Worked example: searching crystals that contain indium for a given elastic constant C13

Using CP2K 2026.2 and PBE+D3(BJ), the elastic constant C13 of 12 crystals that contain indium is calculated candidate by candidate until one reaches 55.55 GPa within 1.00 GPa.

From earlier calculations we already have the volume per atom for every candidate:

| candidate | volume per atom (Å³) |
|---|---|
| InP (wurtzite) | 25.79 |
| Ga2In2Bi3As (R3m) | 33.09 |
| InSb (wurtzite) | 35.39 |
| InSn (NiAs type) | 29.13 |
| AlIn2As3 (P3m1) | 26.65 |
| AlIn2P3 (I-4m2) | 23.76 |
| AlIn2As3 (I-4m2) | 26.69 |
| In2SeS (P-6m2) | 28.05 |
| In3As2N (I-4m2) | 23.90 |
| GaInSbAs (R3m) | 29.07 |
| LaInTe3 (P3m1) | 37.51 |
| GaIn2Sb3 (P3m1) | 33.39 |

Earlier results for crystals that contain indium show that those with a larger volume per atom mostly have a lower elastic constant C13. This guides the choice of the next candidate. The first candidate is Ga2In2Bi3As, whose elastic constant C13 comes out as 23.61 GPa. To bring the value up, the next candidate has a smaller volume per atom: AlIn2P3 (23.76 Å³). It returns 56.78 GPa. The last two results, joined by a straight line, point to a volume per atom of about 24.11 Å³. Nearest among those left is In3As2N (23.90 Å³), which yields 55.75 GPa. Since this crystal meets the target, the search is complete after three runs.